**Finding the biaxial strain in the (111) plane at which AlCo (CsCl type) reaches a wanted mean nearest-neighbour distance**

Question: for which biaxial strain in the (111) plane is the mean nearest-neighbour distance of AlCo (CsCl type) equal to 2.4749 Å, within 0.0010 Å? I settle it with calculations at the BLYP level in VASP 6.6.1. For the calculations, I am limited to 0, +0.75, +1.5 and +2.25 %.

At 0 % I obtain 2.4935 Å.

Starting from the extreme setting gave a value that is too high, so I move inward to +0.75 %. The result is 2.4840 Å.

From the last two points, a straight line gives roughly +1.47 %. The closest setting I can use is +1.5 %, and it gives 2.4751 Å.

That is close enough to the target of 2.4749 Å, and I stop.